Goal: find the strain along [100] under uniaxial stress at which the volume per atom of LiNbGeO5 (Pnma) reaches 12.220 Å³, within 0.006 Å³. We run PET-OMAD-S calculations in UPET. The setup allows runs at -1.5, -1, -0.5 and 0 % and at no other settings.

First run at 0 %: 12.259 Å³.

The value so far is too high. Since stretching a crystal usually gives it more volume, the next run moves to -0.5 %, which gives 12.233 Å³.

The last step goes the right way but not far enough. We move on to -1.5 % and get 12.177 Å³.

We narrow in between -1.5 % and -0.5 % with a run at -1 %, which yields 12.205 Å³.

The search ends here without a setting that fits. Results for -1 % and -0.5 % lie on either side of 12.220 Å³, and neither is close enough. Of the two, -0.5 % is closest, giving 12.233 Å³. Interpolating linearly between them gives about -0.73 %.